**A crystal with a given bulk modulus among crystals of space group P3m1**

This section looks for a bulk modulus of 125 GPa among 12 crystals of space group P3m1, with a tolerance of 5 GPa. Calculations use PET-OMat-S in UPET and are done one by one.

For each candidate, the volume per atom from earlier calculations is shown in the table.

```
candidate  volume per atom (Å³)
HfTaNb2N4                 11.04
ZrVN2                     10.51
TiNbC                     13.76
YAlN2                     14.38
Y4AlGa3N8                 14.85
CoNiPd2                   13.29
Co5Ni4Ag                  11.57
TiNbN2                    12.83
Ge13Pb3                   27.44
Fe2Co7Pd                  11.55
Ni2RhRu                   12.59
SiC2                       9.00
```

The choice is guided by earlier results for crystals of space group P3m1. In these, the bulk modulus is mostly lower where the volume per atom is larger.

First candidate: TiNbN2. Result: 209 GPa. To bring the value down, a crystal with a larger volume per atom is chosen. This is Y4AlGa3N8 (14.85 Å³), which gives 123 GPa. This crystal matches the target. No further candidates are needed.